## Band gap across crystals of three elements: a targeted search

Among 8 crystals of three elements, one is sought whose band gap lies within 0.1 eV of 1.8 eV. Each candidate is calculated in turn with RPBE in Quantum ESPRESSO. Geometries were taken from a prior relaxation with PBE. Known mean atomic mass of the candidates:

```
candidate         mean atomic mass (u)
PdPtSi (P-43m)                     110
TaNbSe3 (P2_1/m)                   102
WSiO4 (F-43m)                       46
TaPO4 (Cmmm)                        46
AlGa2P3 (P3m1)                      43
AlGa2N3 (P3m1)                      35
AlGa2As3 (P3m1)                     65
Al7GaN8 (P3m1)                      23
```

Within crystals of three elements, the mean atomic mass and the band gap have so far tended to move in opposite directions, those with a higher mean atomic mass mostly having a smaller band gap. This informs the selection.

First to be calculated is TaPO4, with 0.0 eV.

This is too low, so a crystal with a lower mean atomic mass is taken next: Al7GaN8, with 23 u. It gives 3.4 eV.

On a linear estimate the target corresponds to a mean atomic mass of about 34 u. Among those left, AlGa2N3 lies closest with 35 u. Its result is 2.3 eV.

A straight line through the last two results puts the target at a mean atomic mass of about 40 u. Of the remaining candidates, AlGa2P3 (43 u) comes nearest, and it gives 1.8 eV.

The crystal sought has thus been found, and the search is complete.